We searched for the biaxial strain in the (001) plane that brings the minimum direct gap of BiSCl (Pnma) to 1.78 eV within 0.02 eV, calculating each setting with LDA in FLEUR MaX-R8.1. The geometries used here come from earlier relaxations with PBE+D3(BJ). The available runs are restricted to -1.5, 0, +1.5 and +3 %, and intermediate settings were not computed.

Starting at +1.5 %, we obtain 1.69 eV. As the result is too low and the direction is not yet known, a second run at 0 % followed, giving 1.75 eV. The change was in the right direction but too small, and the next run, at −1.5 %, goes further. It gives 1.83 eV. Between the neighbouring settings −1.5 % and 0 % the result crosses the target of 1.78 eV, but neither lies within the tolerance, so no available setting fits. Of the two, 0 % comes closest with 1.75 eV, and a linear estimate puts the target at about −0.6 %.